The question is which of 10 crystals of two elements has a minimum optical phonon frequency of 31.85 cm⁻¹, within 4.00 cm⁻¹. The minimum optical phonon frequency is calculated for one candidate at a time with PET-OMat-S+D3(BJ) in UPET 0.3.1. Earlier calculations provide the volume per atom for all candidates. These values are collected below.

| candidate | structure | volume per atom (Å³) |
|---|---|---|
| ScCl3 | R-3 | 25.762 |
| WSe2 | P6_3/mmc | 19.995 |
| SiO2 | P3_121 | 12.647 |
| BaCl2 | Pnma | 29.451 |
| AlSe | C2/m | 25.602 |
| BaI2 | Pnma | 41.650 |
| InS | R3m | 26.155 |
| InTe | P6_3/mmc | 35.430 |
| NiCl2 | R-3m | 19.369 |
| Sb2S3 | R-3m | 23.858 |

The selection relies on a trend found earlier for crystals of two elements: a larger volume per atom mostly accompanies a lower minimum optical phonon frequency. The first calculation, for AlSe, yields a minimum optical phonon frequency of 104.74 cm⁻¹. The result exceeds the target. The next candidate is therefore InTe, whose volume per atom is larger at 35.430 Å³. Its result is 16.99 cm⁻¹. Being below the target, the result points to a crystal with a smaller volume per atom. For BaCl2, with 29.451 Å³, the calculation gives 33.77 cm⁻¹. The crystal thus meets the target of 31.85 cm⁻¹, and no further candidate is examined.